Here we want to know what pressure brings the maximum zone-centre phonon frequency without LO shift of Al4GaAsP4 (R3m) to 496.6 cm⁻¹, within a tolerance of 2.0 cm⁻¹. Each step is a calculation with r2SCAN using the unnamed code. You cannot pick any value you like here. Runs are possible at 0, 2, 4, 6 and 8 GPa, and at no other settings.

The first calculation, at 2 GPa, gives 487.7 cm⁻¹. The value is too low. To learn which way to move, we need a second point, so we run at 4 GPa and get 497.9 cm⁻¹. We are now within the tolerance, which ends the search after two runs. For a finer answer, interpolation between the runs puts exactly 496.6 cm⁻¹ at roughly 3.75 GPa.